## Finding a match in ionisation energy among sheets that contain zirconium

The goal is to find, among 9 sheets that contain zirconium, a crystal whose ionisation energy is 5.7 eV to within 0.1 eV. The ionisation energy was computed with LDA in GPAW, candidate by candidate. For the geometries, I used structures that had already been relaxed with PBE+D3(BJ), a different method. Here is the band gap for each candidate, taken from earlier calculations:

```json
[
  {"candidate": "Zr3HfS8", "form": "2 layers", "band gap (eV)": 0.9},
  {"candidate": "ZrS2", "form": "single layer", "band gap (eV)": 0.9},
  {"candidate": "ZrHf2Se4S2", "form": "2 layers", "band gap (eV)": 0.3},
  {"candidate": "ZrHf2TiS8", "form": "2 layers", "band gap (eV)": 0.4},
  {"candidate": "ZrHf2Se3S3", "form": "2 layers", "band gap (eV)": 0.4},
  {"candidate": "ZrHfS4", "form": "3 layers", "band gap (eV)": 0.9},
  {"candidate": "ZrHfSe4", "form": "2 layers", "band gap (eV)": 0.2},
  {"candidate": "ZrHf3S8", "form": "single layer", "band gap (eV)": 0.9},
  {"candidate": "Zr2Hf2Se3S5", "form": "2 layers", "band gap (eV)": 0.4}
]
```

For sheets that contain zirconium, earlier results suggest that those with a larger band gap mostly have a higher ionisation energy too. That helps narrow down which candidate to try.

1. First up: ZrHf2Se3S3, with an ionisation energy of 5.9 eV.
2. Too high. Moving to a smaller band gap, the next candidate is ZrHfSe4 (0.2 eV), which gives 5.7 eV.

This crystal fits 5.7 eV, which means the search is over after two runs.